Searching among films that contain zinc for a given band gap

Which of 14 films that contain zinc reaches a band gap of 1.0 eV, within 0.1 eV? To answer this, the band gap is calculated with r2SCAN in the unnamed code, one candidate after another. Earlier calculations have already provided the mean nearest-neighbour distance for every candidate, and these values are collected below.

```
candidate	crystal structure	film	mean nearest-neighbour distance (Å)
Zn2AuPd(110)	Heusler	4.4 Å	2.665
ZnAlNO(100)	Pca2_1	11.0 Å	1.828
Na2HfZnO4(010)	C2/m	6.3 Å	2.062
Mg2ZnSi3N6(010)	Cm	9.2 Å	1.760
Zn4TeSe2S(100)	I-42m	14.2 Å	2.361
Zn2CdHg3Se3S3(10-10)	P31m	6.2 Å	2.388
Sr2ZnBiP(010)	P2_1/m	8.9 Å	2.591
Mg3ZnIn2(010)	P-62m	9.9 Å	2.933
ZnCd2S3(100)	C2	18.0 Å	2.397
ZnGaCuIr(100)	I-4m2	5.7 Å	2.548
TiZnO3(10-11)	R-3	12.5 Å	1.870
Zn4CdTe4Se(100)	Imm2	8.6 Å	2.550
Mg5Zn2O7(001)	C2/m	13.2 Å	2.042
CaZnO2(11-20)	R-3m	6.4 Å	2.083
```

For films that contain zinc, earlier results indicate that a larger mean nearest-neighbour distance mostly comes with a smaller band gap. This relation is used to direct the search.

The search begins with Zn2AuPd(110), whose band gap comes out as 0.0 eV. Since this is too low, a crystal with a smaller mean nearest-neighbour distance is taken next: Zn4TeSe2S(100), with a mean nearest-neighbour distance of 2.361 Å, which gives 1.0 eV. The search therefore ends with this crystal, which matches the target of 1.0 eV after two runs.